The task is to find which of 9 sheets that contain calcium has an electron affinity of 2.0 eV, within 0.1 eV. The electron affinity is calculated for one candidate at a time, with HSE06@PBE in GPAW. The geometries were taken from an earlier relaxation with PBE+D3(BJ), a method different from the one used here. Earlier calculations provide the band gap for each of the candidates, which we collect in the table below.

| candidate | form | band gap (eV) |
|---|---|---|
| CaCdCl4 | single layer | 5.461 |
| CaH2O2 | single layer | 5.337 |
| CaCdH4O4 | single layer | 4.442 |
| CaPb3I8 | 2 layers | 3.403 |
| CaAsTe3 | 3 layers | 1.167 |
| CaBiS2F | single layer | 1.153 |
| CaCdBr4 | single layer | 4.524 |
| CaCl2 | parallel, Cl over Cl | 7.270 |
| CaMgCl4 | 2 layers | 6.850 |

Earlier results for sheets that contain calcium show that those with a larger band gap mostly have a smaller electron affinity, and we use this to guide the choice of the next candidate.

The search starts with CaAsTe3, for which the result is 4.6 eV. That is too high, so the next candidate should have a larger band gap: CaCdCl4, with 5.461 eV, which gives 3.6 eV. Since the result is above the target, we turn to a crystal with a larger band gap, namely CaCl2 (7.270 eV). It gives 1.8 eV. A linear estimate based on the last two results gives a band gap of about 7.069 eV, and CaMgCl4, with 6.850 eV, is closest among the remaining candidates. Its result is 2.2 eV. After four runs, the search stops without finding the crystal it was meant to find. The rule behind the search and the values obtained so far place the wanted band gap between 6.850 eV and 7.270 eV, but no remaining candidate has a band gap in that range. Of the crystals computed, CaCl2 came closest, with 1.8 eV.